Sought here is the pressure at which PdPt5SiGe2 (Amm2) attains a volume per atom of 14.576 Å³, within 0.030 Å³, as calculated with PET-OMAD-S in UPET 0.3.1. At present, runs can be set up at 0, 3, 6 and 9 GPa only.

The search begins at 6 GPa, which gives 14.398 Å³. It is known that pressure lowers the volume per atom. As the current value is too low, the next setting is 3 GPa, and it gives 14.587 Å³. The target is reached at 3 GPa, with 14.587 Å³.